# Search for the biaxial strain in the (001) plane that gives AlGa2As2P (Pm) a target in-plane stress

At which biaxial strain in the (001) plane does AlGa2As2P (Pm) have an in-plane stress of -1.20 GPa? A deviation of up to 0.30 GPa is accepted. The search uses SevenNet-0 calculations run in SevenNet. Runs are possible only at the following settings: -2, -1, +1 and +2 %.

The search starts at +2 %. The result is 2.43 GPa. The current value is too high. It is known that more stretching needs more tensile stress. The next setting is chosen on that basis. The run uses +1 %. It gives 1.25 GPa. A straight line through the last two runs reaches the target at about -1.1 %. The nearest available setting is -1 %. It gives -1.27 GPa. The condition is fulfilled. No further runs are needed.